Among 12 crystals that contain aluminium, one with a transverse speed of sound of 3.5 km/s, within 0.1 km/s, is sought. Candidates are calculated one at a time with MACE-MPA-0 in MACE 0.3.16. The mean atomic mass of each candidate is already known:

| candidate | structure | mean atomic mass (u) |
|---|---|---|
| Al8CoNi3 | C2/m | 37.6 |
| Al2Cd3HgPd2 | Pm | 100.6 |
| AlGaTlP3 | P3m1 | 65.7 |
| TaAlO4 | I4_1/amd | 45.3 |
| Zr3Al2MoN2 | P3m1 | 56.5 |
| TaNbAl12Mo2 | Pmmm | 49.3 |
| Al3GaSb2As2 | Amm2 | 68.0 |
| AlInAs2 | R3m | 72.9 |
| La3AlO6 | Cm | 54.0 |
| ZnAlPSe | R3m | 50.6 |
| AlInIr6 | P4/mmm | 161.9 |
| Al3SbAs2 | Cmcm | 58.8 |

The choice is guided by earlier results for crystals that contain aluminium: where the mean atomic mass is higher, values of transverse speed of sound are mostly lower. The first candidate is Al3GaSb2As2, with a transverse speed of sound of 2.6 km/s. The value is too low, so Al8CoNi3 is tried next for its lower mean atomic mass of 37.6 u. It gives 3.4 km/s. That meets the target of 3.5 km/s, and the search stops after two runs.